Using GFN1-xTB in tblite, we will search for the biaxial strain in the (0001) plane at which the volume per atom of Si4SnC5 (P3m1) comes to 11.56 Å³, allowing a deviation of 0.05 Å³. Before you choose, check which settings are available. The calculations exist only for -3.6, -2.4, -1.2 and 0 %.

Starting at 0 %, the result is 11.65 Å³. So far the value is too high. Since stretching a crystal usually gives it more volume, the next setting should lie on the side this points to, so we try -1.2 %. It gives 11.42 Å³. Here no available setting hits the target. Between -1.2 % and 0 %, two neighbours, the results fall on either side of 11.56 Å³, and both miss the tolerance. The nearest result comes from 0 %: 11.65 Å³. A straight-line estimate puts the target at about -0.5 %.